Crystals that contain phosphorus with a desired estimated Vickers hardness

Which of 13 crystals that contain phosphorus has an estimated Vickers hardness of 4.41 GPa, within 0.10 GPa? We calculate the estimated Vickers hardness one candidate at a time with GFN1-xTB in tblite.

Previously calculated mean nearest-neighbour distances of the candidates are given below.

| candidate | mean nearest-neighbour distance (Å) |
|---|---|
| In7As5P2 (R3m) | 2.606 |
| AlGaAsP (I2_12_12_1) | 2.404 |
| Al3Ga3As4P2 (P1) | 2.403 |
| Al5As3P2 (R3m) | 2.391 |
| Al6SbP5 (P3m1) | 2.400 |
| Al5AsP4 (Imm2) | 2.392 |
| AlGa2In3As3P3 (P31m) | 2.452 |
| Al3GaIn6P10 (C2) | 2.489 |
| AlIn4AsP4 (Imm2) | 2.525 |
| B4SbAsP2 (Cm) | 2.010 |
| Al5P4N (R3m) | 2.284 |
| AlGaIn2P4 (Pmm2) | 2.441 |
| AlGa2P3 (P3m1) | 2.420 |

Guided by earlier results, in which crystals that contain phosphorus with a larger mean nearest-neighbour distance mostly show a lower estimated Vickers hardness, the search proceeds accordingly.

The calculation begins with AlGaAsP and yields 5.12 GPa.

Too high. A larger mean nearest-neighbour distance is needed, so AlGa2P3 (mean nearest-neighbour distance 2.420 Å) is calculated, giving 5.68 GPa.

The result of AlGa2P3 moved away from the target, against the rule of thumb, so the mean nearest-neighbour distance is not all that counts. The search continues. Since the value lies above the target, we turn to AlGa2In3As3P3, whose mean nearest-neighbour distance is larger at 2.452 Å. It gives 3.87 GPa.

To raise the result, the next candidate has a smaller mean nearest-neighbour distance: AlGaIn2P4 at 2.441 Å, yielding 4.46 GPa.

This crystal meets the target of 4.41 GPa, ending the search after four runs.